Which of 10 crystals that contain zirconium reaches an elastic constant C11 of 563 GPa, within 20 GPa? r2SCAN calculations in VASP 6.6.1 test one candidate at a time.

The mean nearest-neighbour distance of every candidate is known from earlier calculations and listed below.

```
candidate           mean nearest-neighbour distance (Å)
Rb2ZrCl6 (Fm-3m)                                   2.72
ZrHf3N4 (Pm-3m)                                    2.27
BaZr2PbO6 (P4/mmm)                                 2.26
ZrSiS (P4/nmm)                                     2.61
ZrCrN2 (P4/mmm)                                    2.21
ZrO2 (fluorite)                                    2.20
Zr3TiN4 (Pm-3m)                                    2.26
ZrCo2Si2 (I4/mmm)                                  2.36
ZrSe2 (fluorite)                                   2.85
ZrS2 (fluorite)                                    2.71
```

Since a larger mean nearest-neighbour distance has mostly meant a lower elastic constant C11 for crystals that contain zirconium in earlier results, the next candidate is picked by its mean nearest-neighbour distance.

The search starts with ZrCo2Si2, which gives 345 GPa.

The result is too low. Next comes ZrO2, whose mean nearest-neighbour distance is smaller (2.20 Å). It gives 563 GPa.

This is the crystal that was wanted, and the search ends.